The target is an in-plane stress of 12.557 GPa for Ti3GeO8 (Cmmm), within 1.000 GPa. The corresponding biaxial strain in the (010) plane is located by a sequence of PBE calculations in Quantum ESPRESSO. Within the present scheme, calculations are possible exclusively at -2.4, -1.2, +1.2 and +2.4 %.

A first calculation at -2.4 % gives -15.423 GPa. The current value is too low. It is known that more stretching needs more tensile stress. The search therefore moves to +1.2 %, which yields 6.382 GPa. The straight line through the two most recent results meets the target at roughly +2.2 %. At +2.4 %, the nearest setting that can be used, the calculation gives 12.002 GPa. This value meets the target of 12.557 GPa within the tolerance, and no further run is needed.

For reference, the runs described above are tabulated below in the sequence in which they were carried out.

```json
[
  {"strain (%)": -2.4, "in-plane stress (GPa)": -15.423},
  {"strain (%)": 1.2, "in-plane stress (GPa)": 6.382},
  {"strain (%)": 2.4, "in-plane stress (GPa)": 12.002}
]
```